## Search among films that contain hafnium for a chosen minimum direct gap

The aim is to find, among 9 films that contain hafnium, a crystal whose minimum direct gap is 3.992 eV to within 0.090 eV. The minimum direct gap was computed with PBEsol in the unnamed code, one candidate at a time. From earlier calculations, the mean nearest-neighbour distance of each candidate is known. We list these values here.

| candidate | crystal structure | film | mean nearest-neighbour distance (Å) |
|---|---|---|---|
| Hf2CoCuGe2(11-20) | R3m | 4.1 Å | 2.3949 |
| Na2HfZnO4(010) | C2/m | 6.3 Å | 2.0596 |
| Ba2HfSe4(100) | I4/mmm | 5.1 Å | 2.7340 |
| HfCdO3(11-20) | R3c | 5.5 Å | 2.0221 |
| ZrHf3O8(100) | Cmmm | 6.8 Å | 1.9851 |
| HfSiO4(100) | Pmn2_1 | 6.0 Å | 1.7454 |
| La2MgHfO6(11-20) | R-3 | 11.4 Å | 2.0878 |
| ScHfTaO6(100) | P4_2nm | 4.8 Å | 1.9112 |
| SrHfO3(100) | Pnma | 8.7 Å | 2.0994 |

For films that contain hafnium, earlier results indicate that the minimum direct gap is mostly smaller where the mean nearest-neighbour distance is larger. The choice of candidates follows this trend.

1. The first candidate is ScHfTaO6(100), whose minimum direct gap comes out as 4.103 eV.
2. Since the result is too high, we moved to a larger mean nearest-neighbour distance and calculated ZrHf3O8(100) (1.9851 Å), obtaining 3.959 eV.

With this result, the crystal is identified after two runs.